Target: a minimum direct gap of 0.501 eV for PbTe (rock salt), to within 0.005 eV, by varying the strain along [001] under uniaxial stress. Calculations were done with PBEsol in GPAW 26.7.0. Calculations can only be run at the following settings: -2.4, -1.2, 0, +1.2 and +2.4 %.

At −1.2 % the result is 0.557 eV. The value lies above the target, so a second point at +1.2 % was calculated to fix the direction. It gives 0.609 eV.

The last two points, joined by a straight line, meet the target at about −3.8 %. We used −2.4 %, the nearest setting, which gives 0.502 eV. Close enough to 0.501 eV, so the search is complete.